# Picking from crystals of space group C2/m the crystal closest to a target formation energy

We look among 14 crystals of space group C2/m for one whose formation energy is −0.812 eV/atom, to within 0.100 eV/atom. Each candidate is calculated separately with MACE-MPA-0 in MACE.

From earlier calculations, the mean nearest-neighbour distance of each candidate is already known:

```json
[
  {"candidate": "Co3Bi2S2", "mean nearest-neighbour distance (Å)": 2.3170},
  {"candidate": "Al6Co5Pd", "mean nearest-neighbour distance (Å)": 2.4662},
  {"candidate": "Zr2Ta3C5", "mean nearest-neighbour distance (Å)": 2.2451},
  {"candidate": "Co6Pd", "mean nearest-neighbour distance (Å)": 2.4742},
  {"candidate": "TaNb4N5", "mean nearest-neighbour distance (Å)": 2.1696},
  {"candidate": "Ti2Co3PtIr2", "mean nearest-neighbour distance (Å)": 2.6454},
  {"candidate": "LiGaSiO4", "mean nearest-neighbour distance (Å)": 1.7485},
  {"candidate": "Zr6C5", "mean nearest-neighbour distance (Å)": 2.2687},
  {"candidate": "Hf4TiO10", "mean nearest-neighbour distance (Å)": 2.1429},
  {"candidate": "Ta2Mo3", "mean nearest-neighbour distance (Å)": 2.7195},
  {"candidate": "Ba2RuSnO6", "mean nearest-neighbour distance (Å)": 2.2054},
  {"candidate": "CoCu", "mean nearest-neighbour distance (Å)": 2.4590},
  {"candidate": "ZrHf3O8", "mean nearest-neighbour distance (Å)": 2.0747},
  {"candidate": "ZrWSn2S8", "mean nearest-neighbour distance (Å)": 2.5062}
]
```

The choice is guided by earlier results for crystals of space group C2/m, in which a larger mean nearest-neighbour distance mostly meant a higher formation energy.

The first run, for CoCu, gives 0.151 eV/atom.

Too high. So next a crystal with a smaller mean nearest-neighbour distance: Zr6C5, whose mean nearest-neighbour distance is 2.2687 Å. It gives −0.871 eV/atom.

So this is the crystal we were looking for.